We ask at which biaxial strain in the (0001) plane the mean nearest-neighbour distance of MoC (WC type) reaches 2.197 Å, within 0.001 Å. mBEEF calculations in VASP answer this. Calculations are available only at -0.75, 0, +0.75 and +1.5 %.

At -0.75 %, the result is 2.176 Å. So far the value is too low. The next setting is +0.75 %, chosen because stretching a crystal usually moves its atoms apart. It gives 2.190 Å.

A straight line through the last two runs reaches the target at about +1.50 %. The nearest available setting is +1.5 %. It gives 2.197 Å. The run at +1.5 % gives 2.197 Å and meets the target.